**Screening crystals of space group P3m1 that contain phosphorus for a specified estimated Vickers hardness**

Which of 9 crystals of space group P3m1 that contain phosphorus has an estimated Vickers hardness of 3.0 GPa, within 0.6 GPa? The estimated Vickers hardness is calculated with PET-OMAD-S in UPET, one candidate at a time.

Earlier calculations provide the bulk modulus listed below for each candidate.

\begin{tabular}{lr}
\hline
candidate & bulk modulus (GPa) \\
\hline
AlGaInP3 & 74 \\
AlB2PN2 & 208 \\
B3P2N & 198 \\
In6As5P & 55 \\
Al3P2N & 99 \\
Al3BAs2P2 & 85 \\
AlIn5Sb4P2 & 48 \\
AlB3P4 & 128 \\
Ga3P2N & 96 \\
\hline
\end{tabular}

Among crystals of space group P3m1 that contain phosphorus, those with a higher bulk modulus have mostly had a higher estimated Vickers hardness in earlier results, and the search uses this.

B3P2N is calculated first and gives 21.8 GPa.

The value lies above the target, so AlIn5Sb4P2 is chosen for its lower bulk modulus, 48 GPa. It yields 3.1 GPa.

This meets the target within the tolerance, so the search ends here with this crystal.